I tried to identify which of 14 crystals that contain vanadium has a shear modulus matching 55 GPa within 6 GPa. For this I ran PET-OMat-S calculations in UPET, one candidate at a time.

From earlier calculations, I already knew the formation energy of each candidate. These values are listed here:

```
candidate           formation energy (eV/atom)
V3Pt2Re3 (P-6m2)                         -0.24
ZrTaV2Si8 (C222)                         -0.43
Hf2TiV2N5 (Immm)                         -1.46
VCo2MoSi2 (Pmn2_1)                       -0.55
VIr6Re (P-6m2)                           -0.36
VMoN2 (Pmm2)                             -0.85
Nb3V3Mn2 (R3m)                           -0.05
ZrHfV2N4 (Cmmm)                          -1.35
V2Co3PtSi2 (Pm)                          -0.30
VCu3 (P4/mmm)                             0.06
NbVW2Si4Ge4 (Pmma)                       -0.20
Ti5VN6 (C2/m)                            -1.66
Ta2Nb2VN5 (P-6m2)                        -1.15
HfV3C4 (C2/m)                            -0.53
```

My choice was guided by a trend in earlier results for crystals that contain vanadium: those with a higher formation energy mostly have a lower shear modulus.

For VMoN2, the first candidate, I got a shear modulus of 197 GPa.

To bring the result down, I went to VCu3, which has a higher formation energy (0.06 eV/atom). Its result was 48 GPa.

I drew a straight line through my last two results, which reaches the target at a formation energy of roughly 0.02 eV/atom. I therefore chose Nb3V3Mn2, whose formation energy is -0.05 eV/atom, and got 44 GPa.

The result of Nb3V3Mn2 went against the trend I had assumed, which means the formation energy does not explain everything. I continued with the remaining candidates. Because the result was too low, I looked for a lower formation energy and chose V3Pt2Re3 at -0.24 eV/atom. I got 56 GPa.

This crystal is the one I was looking for, so the search ended there.